Among 14 sheets that contain selenium, one was sought whose minimum direct gap came to 1.286 eV, to within 0.050 eV. The candidates were calculated one by one with optB88-vdW, using CP2K. For each candidate, the mean nearest-neighbour distance was available from previous calculations, as the table shows.

```
candidate                     form  mean nearest-neighbour distance (Å)
Al2SeS                    3 layers                               2.4016
WSeS                  single layer                               2.4739
HfSeS                     2 layers                               2.5875
Mo2SeS3                   2 layers                               2.4514
W2TeSe3               single layer                               2.5917
CdSe                  single layer                               2.6049
BiSb3Se6              single layer                               2.8556
BiSbTeSe2             single layer                               2.9600
WSe2                      5 layers                               2.5618
Hf3Se5S               single layer                               2.6241
Ge2SeS                    3 layers                               2.5185
GaSe                  single layer                               2.4985
InSbTe2Se             single layer                               2.9799
Sb2Se3     turned 180°, Se over Se                               2.8806
```

Among sheets that contain selenium, a larger mean nearest-neighbour distance had mostly gone with a smaller minimum direct gap in earlier results. The choice of candidates followed this trend. The first crystal calculated was Al2SeS. Its minimum direct gap came out at 2.471 eV. This was too high, so a crystal with a larger mean nearest-neighbour distance was taken next: Sb2Se3, whose mean nearest-neighbour distance was 2.8806 Å. It gave 0.611 eV. Since the result was too low, the search moved to CdSe, a crystal with a smaller mean nearest-neighbour distance of 2.6049 Å. Its value was 1.316 eV. The crystal examined last was accordingly the one being looked for.